### Screening of crystals of space group R-3m that contain tungsten for a chosen formation energy

Which of 14 crystals of space group R-3m that contain tungsten has a formation energy of 0.294 eV/atom, within 0.040 eV/atom? To answer this, the formation energy was calculated for one candidate at a time with PBEsol in VASP 6.6.1.

Each candidate's mean nearest-neighbour distance has been obtained in earlier calculations. The values are summarised in the following table.

```
candidate  mean nearest-neighbour distance (Å)
Zr2HfWF12                                2.031
CoW                                      2.621
Hf4WC5                                   2.260
Hf2V2WC5                                 2.157
Ta4WC5                                   2.207
Ti2VMn4W                                 2.493
W3Mo2                                    2.723
Zr4WC5                                   2.283
ZrTaW2N4                                 2.168
Ta2NbW2C5                                2.189
ZrWN2                                    2.194
Ta3WC4                                   2.202
Ti4WC5                                   2.145
W2GeC                                    2.271
```

For crystals of space group R-3m that contain tungsten, earlier results indicate that the formation energy is mostly higher where the mean nearest-neighbour distance is larger. This relation was used to choose candidates.

The search opens with Ti2VMn4W, whose formation energy comes out at -0.302 eV/atom. Since the value is below the target, the next choice is CoW, whose mean nearest-neighbour distance is larger at 2.621 Å. The result is 0.287 eV/atom. This crystal is therefore the one sought, and the search ends here.